# Matching a wanted density of states near the Fermi level among crystals of space group P3m1

Among 13 crystals of space group P3m1, we seek one whose density of states near the Fermi level is 0.167 states/eV per atom, within 0.010 states/eV per atom. Calculations with PBE in GPAW 26.7.0 check the candidates one at a time. The crystal structures were relaxed beforehand with a different method, LDA. For each candidate, the table shows its known mean atomic mass.

| candidate | mean atomic mass (u) |
|---|---|
| InCoTeSe | 95.08 |
| TaNbCrC3 | 60.31 |
| CdSiAs2 | 72.58 |
| Si3Sn3C2 | 58.05 |
| Si3Ge3C2 | 40.77 |
| HfMoCO | 75.61 |
| HfMoAsC | 90.34 |
| AlCoTeSe | 73.12 |
| AlGa3PN3 | 38.64 |
| TaNbWP3 | 91.77 |
| MnSiSb2 | 81.64 |
| AlGa3SbN3 | 49.99 |
| CdSiP2 | 50.61 |

The choice follows a trend seen in earlier results for crystals of space group P3m1. In these crystals, the density of states near the Fermi level mostly rises with the mean atomic mass. A higher mean atomic mass usually means a higher density of states near the Fermi level. First up is AlCoTeSe, with a density of states near the Fermi level of 0.634 states/eV per atom. To bring the value down, we need a lower mean atomic mass. AlGa3PN3 has 38.64 u and gives 0.051 states/eV per atom. A straight line through the last two results puts the target at a mean atomic mass of about 45.50 u. Of the crystals left, AlGa3SbN3 comes closest, at 49.99 u. It gives 0.166 states/eV per atom. This is the crystal the search was looking for.